At which pressure does the band gap of SrTe (rock salt) reach 2.708 eV, within 0.009 eV? This is answered by calculations with G0W0@PBE in ABINIT 10.8.3. The structures used here come from an earlier relaxation with PBEsol. The admissible settings are 0, 0.5, 1 and 2 GPa, and no values between them are computed.

Starting at 0 GPa, the calculation gives 2.759 eV.

An extreme setting was used first, and the value it produced is above the target. Because no setting lies further out, the search proceeds inward to 0.5 GPa, which gives 2.714 eV.

This meets the target of 2.708 eV within the tolerance. The search is complete.